# Tuning the lattice parameter c of HfSnO4 (R-3m) by varying the pressure

The aim was a lattice parameter c of 17.88 Å for HfSnO4 (R-3m), within 0.01 Å, by varying the pressure. Calculations used PBEsol in VASP. Only 0, 2.5, 5 and 7.5 GPa are available as settings for the runs.

The first run, at 0 GPa, gives 18.11 Å. The current result is too high. Because pressure usually shortens the lattice parameters, the search moved to 2.5 GPa, which gave 18.02 Å. A straight line through the last two runs points to about 6.4 GPa. The run at 7.5 GPa, the nearest setting, gives 17.88 Å. This meets the target within the tolerance. The search required three runs.